Matching a target minimum direct gap within a set of crystals of space group P3m1

Among 15 crystals of space group P3m1, we look for one with a minimum direct gap of 2.333 eV within 0.200 eV, calculating the minimum direct gap with LAK in VASP for one candidate at a time. Earlier calculations give the volume per atom of each candidate, as the following table lists.

\begin{tabular}{lr}
\hline
candidate & volume per atom (Å³) \\
\hline
BaTiSe3 & 28.31 \\
BaTiTe3 & 35.50 \\
AlGaInAs3 & 25.77 \\
In3As2P & 28.86 \\
ZrSiC2 & 13.59 \\
SiGe5 & 23.52 \\
Al5BN6 & 9.78 \\
Al3BN4 & 9.43 \\
BaTiS3 & 24.57 \\
SnC & 16.56 \\
Zr2HfPb3O9 & 14.98 \\
BaTiO3 & 14.21 \\
ScGaN2 & 13.34 \\
Al5BAs6 & 22.07 \\
Sc2BN3 & 12.29 \\
\hline
\end{tabular}

For crystals of space group P3m1, earlier results link a larger volume per atom to a mostly smaller minimum direct gap, and the search relies on this link.

1. For the first candidate, Al5BN6, the calculation yields 4.883 eV.
2. The value exceeds the target, so we move to SiGe5, whose volume per atom of 23.52 Å³ is larger. It gives 0.711 eV.
3. Drawing a straight line through the two latest results, we expect the target at a volume per atom of about 18.18 Å³. We take SnC, at 16.56 Å³ the closest left, and obtain 1.269 eV.
4. The result is too low. A smaller volume per atom points to Sc2BN3, with 12.29 Å³, and the calculation gives 2.244 eV.

The value lies within the tolerance, so this is the crystal in question and no further candidates need checking.